The aim is to find the biaxial strain in the (10-10) plane that brings the density of Al2O3 (R-3c) to 3.942 g/cm³ within 0.006 g/cm³, using PBEsol calculations performed in VASP. The available runs are restricted to the settings 0, +0.5, +1 and +1.5 %.

The first run, at +1.5 %, gives 3.871 g/cm³. As the current value is too low and stretching a crystal usually lowers its density, the search moves to +0.5 %. The result there is 3.926 g/cm³.

The last two results, joined by a straight line, reach the target at roughly +0.21 %. At 0 %, the nearest available setting, the result is 3.954 g/cm³. No available setting reproduces the target of 3.942 g/cm³ within the tolerance. It lies between the results for the neighbouring settings 0 % and +0.5 %, of which 0 % is closer, with 3.954 g/cm³. Linear interpolation between the two gives about +0.21 %.

A record of all runs, in the sequence performed, is given in the table below.

| strain (%) | density (g/cm³) |
|---|---|
| 1.5 | 3.871 |
| 0.5 | 3.926 |
| 0 | 3.954 |